**Tuning the density of SrS (rock salt) by share of Sr replaced by Ba**

At which share of Sr replaced by Ba does the density of SrS (rock salt) come to 3.59 g/cm³, within 0.03 g/cm³? Calculations with PBE in GPAW 26.7.0 answer this. Runs are available only at the following settings: 0, 25, 75 and 100 %.

The search starts at 100 %, which gives 4.20 g/cm³. A first run at the edge of the range gave too high a value. There is nothing further out to try, so the search moves inward to 25 %, which yields 3.73 g/cm³. The last two runs, joined by a straight line, give an estimate of about 3 %. The next run therefore goes to 0 %, the nearest available setting, giving 3.57 g/cm³. The result lies within the tolerance, and the search is finished.

The following table gathers every run described so far, listed in the order they were done.

```
share replaced (%)  density (g/cm³)
100                            4.20
25                             3.73
0                              3.57
```